We now seek, among 11 films with (100) faces that contain germanium, a crystal with a work function of 4.66 eV, allowing 0.02 eV. The work function is obtained with PBE in VASP for one candidate after another. The table below lists the mean nearest-neighbour distance of each candidate, as known from earlier calculations.

```
candidate         crystal structure                     film  mean nearest-neighbour distance (Å)
Pt2Ge3Pb(100)                     –  12 Å, Pb at the surface                                2.555
Si3GeC2(100)                  I-4m2                    6.6 Å                                1.944
NiIrSiGe(100)                Pmn2_1                    5.3 Å                                2.341
Ni3Si2Ge(100)                     –   8 Å, Ge at the surface                                2.324
NiPdGe(100)                  P4/nmm                    7.3 Å                                2.416
Pt2SiGe(100)                 Pmn2_1                    3.7 Å                                2.457
TiTaSiGe(100)                  Pmmn                    3.6 Å                                2.584
Ti3NiPt2Ge3(100)              I-4m2                    8.3 Å                                2.471
NiIrGe2(100)                 Pmn2_1                    7.3 Å                                2.401
Pd2SiGe(100)                 Pmn2_1                    6.9 Å                                2.432
CoNiSiGe(100)                  P2_1                    9.2 Å                                2.303
```

Earlier results for films with (100) faces that contain germanium show that those with a larger mean nearest-neighbour distance mostly have a smaller work function. This guides the choice of the next candidate.

1. For NiPdGe(100), the first candidate, the calculation gives a work function of 4.57 eV.
2. The result lies below the target. We therefore turn to a crystal with a smaller mean nearest-neighbour distance, namely NiIrSiGe(100) (2.341 Å), and obtain 4.71 eV.
3. Joining the last two results by a straight line, we expect the target at a mean nearest-neighbour distance of about 2.368 Å. Among those left, NiIrGe2(100) (2.401 Å) is nearest and gives 4.65 eV.

This crystal satisfies the search, which ends here after three runs.